Which biaxial strain in the (0001) plane gives Ga2CdSnO6 (P-3m1) the wanted mean nearest-neighbour distance

To find the biaxial strain in the (0001) plane at which Ga2CdSnO6 (P-3m1) has a mean nearest-neighbour distance of 1.969 Å (within 0.001 Å), I ran PBE+D3(BJ) calculations in VASP 6.6.1. We can run the calculations at -2, -1, 0, +1 and +2 % and at no other setting.

Starting at +1 %, the result is 1.980 Å. So far the value is too high. The next setting follows from the fact that stretching a crystal usually moves its atoms apart, which points to 0 %. Its result is 1.975 Å. A straight line through the last two runs reaches the target at about -1.2 %. The nearest available setting is -1 %, which gives 1.970 Å. That meets the target within the tolerance, and the search ends there.